Strain along [001] under uniaxial stress required for a target band gap in BaTe (rock salt)

Calculations with G0W0@PBE, carried out in VASP 6.6.1, were used to determine the strain along [001] under uniaxial stress at which the band gap of BaTe (rock salt) equals 2.599 eV within 0.006 eV. Prior to these calculations, all structures had been relaxed using PBE. The search is restricted to the computed settings, namely -2.4, -1.2, 0, +1.2 and +2.4 %.

The run at 0 %, the first of the series, gives 2.650 eV.

The value is too high, and a single point does not indicate the direction of change. A second run at -1.2 % gives 2.601 eV. The search therefore ends, having required two runs in total.